This page follows a search among 11 sheets that contain sulfur for a band gap of 1.4 eV, within 0.1 eV. Each candidate gets its own HSE06 calculation in VASP. Earlier calculations give the mean nearest-neighbour distance for every candidate, as the following table shows.

| candidate | mean nearest-neighbour distance (Å) |
|---|---|
| Nb2TeS3 | 2.51 |
| InSiS3 | 2.24 |
| In2Si2TeS5 | 2.27 |
| W2TeS3 | 2.44 |
| In2Si2Te5S | 2.46 |
| Mo2SeS3 | 2.40 |
| InSiTeS2 | 2.31 |
| GeBiSbS4 | 2.57 |
| Mo4TeSe2S5 | 2.43 |
| Mo2Te2SeS | 2.51 |
| Ge2Bi2S5 | 2.71 |

Earlier results for sheets that contain sulfur show that those with a larger mean nearest-neighbour distance mostly have a smaller band gap. We use this to guide the choice. We start with GeBiSbS4, which gives 0.5 eV. Too low, so we pick Mo4TeSe2S5, with a smaller mean nearest-neighbour distance of 2.43 Å, and get 2.1 eV. We need a lower result, so we take Nb2TeS3, with a larger mean nearest-neighbour distance of 2.51 Å. The calculation gives 0.0 eV. From the last two points, a straight line gave about 2.46 Å for the mean nearest-neighbour distance at the target. In2Si2Te5S, with 2.46 Å, was nearest among those left and gave 1.4 eV. So this crystal is the one we look for, found after four runs.